Target: a Young's modulus of 308.86 GPa, within 10.00 GPa, among 11 crystals of two elements. Each candidate is calculated in turn with MACE-MPA-0 in MACE 0.3.16. Earlier calculations give the volume per atom for every candidate, as listed below.

```
candidate,structure,volume per atom (Å³)
Fe7Co,C2/m,11.834
FeCo7,Fmmm,11.079
Nb2Mo3,C2/m,16.581
La7Co3,P6_3mc,27.835
RuO2,Pa-3,10.025
Fe3Au,Cu3Au type,13.521
TaNb3,Pm-3n,18.674
NbN,WC type,10.914
YHg,CsCl type,25.930
NiCu7,Cmmm,11.862
PdTe2,Pa-3,25.070
```

For crystals of two elements, earlier results link a larger volume per atom to a lower Young's modulus in most cases. The choice of candidates follows that trend.

Starting with PdTe2 gives a Young's modulus of 60.11 GPa.

Too low. Moving to a smaller volume per atom, the next candidate is Fe7Co (11.834 Å³), which gives 258.88 GPa.

Since the result falls short, RuO2 is chosen for its smaller volume per atom of 10.025 Å³. Result: 304.71 GPa.

Target of 308.86 GPa met. This crystal is the one the search was after.